The aim is to find the share of Al replaced by Ga at which Al3InO6 (R3) has a band gap of 3.26 eV, to within 0.10 eV. I use PBE in Quantum ESPRESSO 7.5. The settings I can compute are limited to 0, 33.3, 66.7 and 100 %.

My first run is at 66.7 %. It gives 2.42 eV.

Too low so far. I probe 0 % to see which way the value moves, and obtain 3.54 eV.

The target lies between the results at 0 % and 66.7 %, so I run 33.3 %, between them. It gives 3.00 eV.

The search ends without a match. Results for 0 % and 33.3 %, adjacent settings, fall on either side of 3.26 eV, and both are outside the tolerance. 33.3 % comes closest at 3.00 eV. Interpolating linearly between them, I estimate the target setting at about 17 %.